Tuning the volume per atom of HoAs (rock salt) through the biaxial strain in the (110) plane

To find the biaxial strain in the (110) plane at which HoAs (rock salt) attains a volume per atom of 25.310 Å³, within 0.100 Å³, we performed a series of PET-OMat-S calculations with UPET. Since runs are possible only at -3, -1.5, 0, +1.5 and +3 %, the answer is restricted to these values.

We began at -1.5 %, where the calculation yields 23.842 Å³. It is known that stretching a crystal usually gives it more volume. As the current result was too low, this pointed to 0 % as the next setting, and the run there gave 24.342 Å³. Drawing a straight line through the last two points suggests that the target is reached at roughly +2.9 %. At the nearest available setting, +3 %, the calculation yields 25.355 Å³. This value lies within the tolerance, so the search was complete after three runs.